Search for a target mean nearest-neighbour distance among crystals of space group Cm that contain phosphorus

The mean nearest-neighbour distance of 12 crystals of space group Cm that contain phosphorus is calculated one candidate after another with PET-OMat-S in UPET 0.3.1, until one is within 0.0400 Å of 2.3718 Å. For all candidates the mean atomic mass is known in advance. The values are:

| candidate | mean atomic mass (u) |
|---|---|
| Al2GaP2N | 33.27 |
| GaB4P5 | 26.78 |
| Al3GaB2AsP5 | 33.51 |
| Al2In4As3P3 | 69.24 |
| Al2GaP3 | 36.10 |
| Ta2Nb2SbAs4P3 | 88.51 |
| Al4InAs2P3 | 46.55 |
| Cs4Sb3AsP2 | 103.38 |
| Ga2In4As3P3 | 76.37 |
| AlB4P5 | 22.51 |
| Cs4Sb3P3 | 98.98 |
| InB4P5 | 31.29 |

Earlier results for crystals of space group Cm that contain phosphorus show that those with a higher mean atomic mass mostly have a larger mean nearest-neighbour distance. This was used to guide the choice.

For the first candidate, GaB4P5, the result is 2.0099 Å. Too low a value calls for a higher mean atomic mass. The next candidate, Al2In4As3P3 with 69.24 u, gives 2.5213 Å. The value exceeds the target. Next is Al2GaP3, whose mean atomic mass is lower, at 36.10 u. The result is 2.3831 Å. With this result the search is complete: this crystal is the one required.